### Biaxial strain in the (100) plane as a means of setting the volume per atom of K4AgAuBi2 (C2/m)

At which biaxial strain in the (100) plane does the volume per atom of K4AgAuBi2 (C2/m) come to 37.1 Å³, within 0.1 Å³? This question is addressed by PBE calculations performed with GPAW 26.7.0. The search is restricted to the discrete settings -1, -0.5, 0, +0.5 and +1 %.

An initial run at 0 % yields 36.6 Å³. The present value is too low. Because stretching a crystal usually gives it more volume, the appropriate next setting is +1 %, and this yields 37.1 Å³. Agreement with 37.1 Å³ is thus achieved within the tolerance, concluding the search after two runs.